HfC (rock salt): share of C replaced by N required for a target bulk modulus

Question: at which share of C replaced by N does the bulk modulus of HfC (rock salt) reach 277.63 GPa, within 2.00 GPa? Answered by calculations with LDA in Quantum ESPRESSO. Runs can be set up at 0, 25, 50, 75 and 100 %. Intermediate settings are not possible.

First run at 0 %: 267.54 GPa. The starting setting was the end of the available range, and its value was too low. The search can move in one direction only. Next: 25 %, giving 278.38 GPa. The target was 277.63 GPa, and this result is within tolerance. Done.